Setting the strain normal to the plane of CoCu (P3m1) by adjusting the biaxial strain in the (0001) plane

Using PBE as run in GPAW, calculations are performed for CoCu (P3m1) at several values of the biaxial strain in the (0001) plane until its strain normal to the plane lies within 0.1 % of 0.4 %. For this question, the available settings are -1.5, -0.75, +0.75 and +1.5 %. Runs at any setting in between cannot be made.

The search begins at +1.5 %, where the result is −0.9 %. So far the value is too low. Since a crystal that is stretched in a plane usually gets thinner across it, the next setting should lie on the side that corrects this, and +0.75 % was chosen. It gave −0.4 %. Drawing a straight line through the last two runs places the target near −0.45 %. The closest setting that can be used is −0.75 %, and there the result is 0.4 %. The value now agrees with the target of 0.4 % within the tolerance, and the search is complete after three runs.